A target band gap among crystals with the rock-salt structure

Among 11 crystals with the rock-salt structure, which one reaches a band gap of 5.57 eV within 0.30 eV? The band gap is calculated for a single candidate at a time, using B3PW91 in PySCF. The crystal structures had been relaxed with PBEsol before these calculations. Each candidate comes with a known mean atomic mass, as listed below.

```
candidate  mean atomic mass (u)
YN                           51
CsF                          76
BaTe                        132
KCl                          37
KF                           29
PbSe                        143
BaSe                        108
KBr                          60
PbTe                        167
PbS                         120
SrSe                         83
```

Within crystals with the rock-salt structure, earlier results show the mean atomic masses and band gaps mostly moving in opposite directions, with a higher mean atomic mass usually meaning a smaller band gap. This is what guides our choice. Our first choice is YN. Its band gap is 1.39 eV. Too low, so we move to a lower mean atomic mass and try KF (29 u). Its result is 8.78 eV. Going by a linear estimate through the last two results, the target lies at a mean atomic mass near 39 u. Among the remaining crystals, KCl is closest with 37 u, and it gives 7.04 eV. The results so far and the rule that guided the search indicate that the crystal we are after should have a mean atomic mass between 37 u and 51 u. None of the untried candidates falls in that range, so the search ends here without a match. The closest result was that of KCl, at 7.04 eV.